At which pressure does the lattice parameter a of SiCO4 (Cmmm) come to 6.06 Å, within 0.01 Å? We answer this with PBE+D3(BJ) calculations in Quantum ESPRESSO 7.5. Calculations are available only at 0, 1, 2 and 3 GPa.

The first run, at 1 GPa, gives 6.02 Å. It is known that pressure usually shortens the lattice parameters. As the result was too low, the search moved to 0 GPa and obtained 6.06 Å. This value falls within the tolerance, and no further runs are needed.